### Target maximum zone-centre phonon frequency without LO shift among crystals that contain selenium

Using MACE-MPA-0+D3(BJ) in MACE, I calculate the maximum zone-centre phonon frequency without LO shift of 13 crystals that contain selenium one at a time until one gives 460 cm⁻¹ within 10 cm⁻¹. The table gives the volume per atom of each candidate, taken from earlier calculations.

| candidate | structure | volume per atom (Å³) |
|---|---|---|
| LiSbSe2 | Cm | 22.736 |
| Al6Se5S | Cm | 24.254 |
| Bi2Sb2Te3Se3 | Pm | 30.057 |
| Ga2SeS | P-3m1 | 23.532 |
| Mo2TeSe3 | P3m1 | 21.341 |
| InCdAgSe3 | Cm | 28.233 |
| LiPSe2 | Cm | 19.186 |
| Pt2SnSe3S3 | Cm | 21.407 |
| W2Mo2SeS7 | Pm | 18.037 |
| Sc2Se3 | R-3m | 23.017 |
| MgSe | P6_3mc | 26.092 |
| Ca4TeSe3 | Cm | 37.209 |
| ZnHgTeSe | R3m | 28.856 |

Earlier results for crystals that contain selenium show that those with a larger volume per atom mostly have a lower maximum zone-centre phonon frequency without LO shift. I used this to choose among the candidates.

The first candidate is Al6Se5S, with a maximum zone-centre phonon frequency without LO shift of 435 cm⁻¹. That is too low, so I take a crystal with a smaller volume per atom next: LiSbSe2, with 22.736 Å³. It gives 201 cm⁻¹. Contrary to the rule of thumb, LiSbSe2 took the value further from the target. The volume per atom clearly does not decide everything, and I go on. Since the value is below the target, I choose W2Mo2SeS7, whose volume per atom is smaller at 18.037 Å³. Its result is 461 cm⁻¹. So this crystal is the one I was looking for, found after three runs.